Among 8 crystals that contain lead, which one has a formation energy of 0.46 eV/atom (within 0.02 eV/atom)? We compute candidates singly with PET-OMat-S in UPET 0.3.1. Earlier calculations give the mean nearest-neighbour distance of each candidate, as the following table lists.

| candidate | structure | mean nearest-neighbour distance (Å) |
|---|---|---|
| Mg2Hg2Ge3PbAs8 | C2 | 2.5396 |
| Pb4TeSe2S | P4/mmm | 3.0472 |
| Cs2Pb2I3Br3 | Pmmm | 3.3180 |
| HgPbSe2 | I4/mcm | 2.8868 |
| HgPbS2 | I4/mcm | 2.7713 |
| VPd2Pb | Heusler | 2.8369 |
| Ru4GePb | P-6 | 2.5108 |
| Ca2Sn5Pb | Pmmm | 3.3521 |

To choose candidates, we use a trend from earlier results: among crystals that contain lead, a larger mean nearest-neighbour distance mostly comes with a lower formation energy. VPd2Pb comes first. Its formation energy is −0.01 eV/atom. That is too low, so we take a crystal with a smaller mean nearest-neighbour distance: Mg2Hg2Ge3PbAs8, with 2.5396 Å. It gives −0.07 eV/atom. The rule of thumb fails for Mg2Hg2Ge3PbAs8: its result moves away from the target. The mean nearest-neighbour distance is not all that counts, and the search continues. Since the value is too low, we choose Ru4GePb, with a smaller mean nearest-neighbour distance of 2.5108 Å, and obtain 0.46 eV/atom. The result satisfies the target 0.46 eV/atom, so the search ends here. It takes three runs.